# Target minimum direct gap among crystals of two elements

Using G0W0@PBEsol in VASP 6.6.1, I calculate the minimum direct gap of 15 crystals of two elements one at a time until one gives 4.04 eV within 0.20 eV. All structures come from an earlier relaxation with PBEsol.

Below, the candidates are listed with their known mean atomic mass.

\begin{tabular}{lrr}
\hline
candidate & structure & mean atomic mass (u) \\
\hline
ZnF2 & rutile & 34.5 \\
Nb2O5 & I4/mmm & 38.0 \\
FeSe2 & Pnnm & 71.3 \\
Li2O & antifluorite & 10.0 \\
TiC & zinc blende & 29.9 \\
MgS & zinc blende & 28.2 \\
BaO2 & I4/mmm & 56.4 \\
CuCl & rock salt & 49.5 \\
SnO2 & P4\_2/mnm & 50.2 \\
AlN & zinc blende & 20.5 \\
GeC & P6\_3mc & 42.3 \\
Li3Sb & Fm-3m & 35.6 \\
Nb2O5 & P2/m & 38.0 \\
GaP & wurtzite & 50.3 \\
SnC & P3m1 & 65.4 \\
\hline
\end{tabular}

For crystals of two elements, a higher mean atomic mass has mostly gone with a smaller minimum direct gap in earlier results, and this guided my choice. Starting with SnC, I obtain a minimum direct gap of 1.36 eV. To bring the value up, I pick GeC, with a lower mean atomic mass (42.3 u), and get 4.17 eV. It matches the target of 4.04 eV, so the search ends with this crystal.